The aim is to find, among 12 crystals that contain nitrogen, one with an effective hole mass of 1.11 mₑ, within 0.03 mₑ. Candidates are calculated one after the other with PBEsol in VASP. Each candidate has a minimum direct gap from earlier calculations. These are listed below.

\begin{tabular}{lrr}
\hline
candidate & structure & minimum direct gap (eV) \\
\hline
Li2CN2 & I4/mmm & 3.6 \\
Al5InN6 & P4/mmm & 3.4 \\
ZrSi3GeSnN8 & R3m & 1.0 \\
Al2GaIn2N5 & C2 & 1.4 \\
Si2SnN4 & P2\_1/m & 2.3 \\
GeSnN2 & Ima2 & 1.4 \\
LuScC3N6 & Cm & 2.2 \\
InB3N4 & P-43m & 3.4 \\
GaSb2N3 & Cm & 0.9 \\
NaCSN & Pbcm & 4.1 \\
YSc3Al2N6 & Cm & 2.5 \\
In5B3N8 & Cmm2 & 0.4 \\
\hline
\end{tabular}

The search is guided by earlier results for crystals that contain nitrogen, in which a larger minimum direct gap mostly came with a larger effective hole mass. Run 1: YSc3Al2N6, with an effective hole mass of 0.65 mₑ. The value is too low. The candidate Al5InN6 has a larger minimum direct gap, 3.4 eV, and its result is 0.44 mₑ. The result for Al5InN6 moved away from the target, against the rule of thumb. The minimum direct gap alone does not decide the outcome. The search continues. Since the value is below the target, the search moves to a larger minimum direct gap. NaCSN, at 4.1 eV, yields 2.70 mₑ. A straight line through the two latest results gives a minimum direct gap of about 3.6 eV. Li2CN2 comes nearest with 3.6 eV, and its result is 1.11 mₑ. Li2CN2 meets the target of 1.11 mₑ with 1.11 mₑ, after four runs.